Target minimum direct gap in crystals that contain oxygen

The question is which of 10 crystals that contain oxygen reaches a minimum direct gap of 4.561 eV, with a tolerance of 0.200 eV. Candidates are calculated individually with DD-r2SCANH in the unnamed plane-wave code. Before the present calculations, each structure was relaxed with HSE06.

Each candidate's mean atomic mass is known beforehand and is given in the table below.

```
candidate  structure  mean atomic mass (u)
LiAgB2O4         I-4                 25.05
Nb2O5           C2/m                 37.97
Cd2SnO4         Pbam                 58.22
GeO2            Pbcn                 34.88
WMoO6           P4/n                 46.97
TiO2            Pnma                 26.62
MgO2            Pa-3                 18.77
LaTaO4          Pbca                 63.98
Cu2O           Pn-3m                 47.70
ZnGeO3           R-3                 37.20
```

The candidates are crystals that contain oxygen. For such crystals that contain oxygen, earlier results link a higher mean atomic mass with a smaller minimum direct gap in most cases. The choice relies on this link.

The first candidate is Cu2O, with a minimum direct gap of 1.796 eV.

The value falls short of the target, so the search moves to a lower mean atomic mass. TiO2, at 26.62 u, gives 4.636 eV.

The result matches the target of 4.561 eV within the tolerance, so this crystal is the one sought.